# Determination of the thickness of a film with (11-20) faces that gives VAl (WC type) a specified surface energy

At which thickness of a film with (11-20) faces does the surface energy of VAl (WC type) come to 2.14 J/m², within 0.01 J/m²? Calculations with PBEsol, performed in VASP, are used to answer this. Only the following settings can be evaluated: 4.1, 5.5, 6.8 and 8.2 Å.

The first run, at 4.1 Å, gives 1.95 J/m².

With the first run at the limit of the range giving too low a value, the remaining settings all lie on one side of it. Of these, 5.5 Å is taken next. The result is 2.07 J/m².

The previous step moved toward the target without reaching it. A run further on, at 6.8 Å, yields 2.14 J/m².

This meets the tolerance, and the search is complete after three runs.